# Choice of pressure for a required density in HgCdSe2 (P-4m2)

This memo tracks a search on HgCdSe2 (P-4m2). The pressure is varied until the density is 7.327 g/cm³ within 0.020 g/cm³. All runs use LDA in VASP. Results can be obtained only for 0, 1, 2, 3 and 4 GPa.

We begin at 0 GPa and get 7.043 g/cm³. The last result was too low. The next step follows because pressure raises the density. It is 1 GPa, which gives 7.162 g/cm³. The last two points, joined by a straight line, hit the target near 2.4 GPa. Next run: 2 GPa. Result: 7.273 g/cm³.

Moving the right way, but not yet there. Next run: 4 GPa. It gives 7.479 g/cm³. The target lies between the results at 2 GPa and 4 GPa. Next is 3 GPa, between them. It gives 7.378 g/cm³. No available setting hits the target. 7.327 g/cm³ lies between the results of the adjacent settings 2 GPa and 3 GPa, and both are outside the tolerance. The nearer one is 3 GPa, at 7.378 g/cm³. A linear estimate places the target at about 2.5 GPa.

For reference, each run is listed below in sequence.

```
pressure (GPa)  density (g/cm³)
0                         7.043
1                         7.162
2                         7.273
4                         7.479
3                         7.378
```